For Li4YTaO6 (C2) we search for the strain along [100] under uniaxial stress that gives a volume per atom of 10.584 Å³ within 0.008 Å³. Each run is a SevenNet-0 calculation in SevenNet. Calculations can be done at 0, +0.8, +1.6 and +2.4 %, and at no other setting.

A first calculation at 0 % yields 10.531 Å³.

Our last value was too low, and since stretching a crystal usually gives it more volume, we know where to look next. The run at +0.8 % gives 10.581 Å³.

That is within the tolerance, so the search ends here.